## Search over biaxial strain in the (001) plane for a target mean nearest-neighbour distance of ScInGeSe4 (I-4m2)

At which biaxial strain in the (001) plane does the mean nearest-neighbour distance of ScInGeSe4 (I-4m2) reach 2.690 Å, within 0.001 Å? Calculations with PET-MAD-S 1.6 in UPET are used to find it. No settings other than 0, +1, +2 and +3 % can be run.

At 0 %, the result is 2.710 Å.

The value from the first run, taken at a range limit, exceeds the target. The search continues on the one open side with +2 %, which gives 2.690 Å. This matches the target within tolerance. Two runs in total.